Finding a chosen effective hole mass among crystals of space group Amm2

Goal: among 13 crystals of space group Amm2, find one with an effective hole mass of 1.60 mₑ (tolerance 0.06 mₑ). Each candidate is calculated separately in VASP at the SCAN level. The crystal structures were relaxed beforehand with r2SCAN. Earlier calculations give the band gap of each candidate:

| candidate | band gap (eV) |
|---|---|
| KScHf2O6 | 3.90 |
| SnH5CI3N2 | 0.94 |
| ZrSiGe2O6 | 2.95 |
| AlGa2InP4 | 1.59 |
| ZrHfGe2O6 | 2.78 |
| MgHfTiO5 | 3.43 |
| SnAs2H5CI3 | 0.89 |
| KHf2BiO6 | 3.89 |
| SnP2H5CI3 | 1.24 |
| Ca8Bi3AsO2 | 1.19 |
| Al3InAs4 | 1.50 |
| KYHf2O6 | 4.50 |
| KLaHf2O6 | 4.03 |

Guide for the choice: in earlier results for crystals of space group Amm2, band gap and effective hole mass mostly rise together. Run 1 is ZrSiGe2O6. Result: 0.88 mₑ. The result lies below the target. The next candidate therefore has a larger band gap: KLaHf2O6, at 4.03 eV, which gives 1.37 mₑ. The result is below target. Next comes KYHf2O6, whose band gap is larger at 4.50 eV, and it gives 1.58 mₑ. This is the crystal that was looked for, so the search stops here.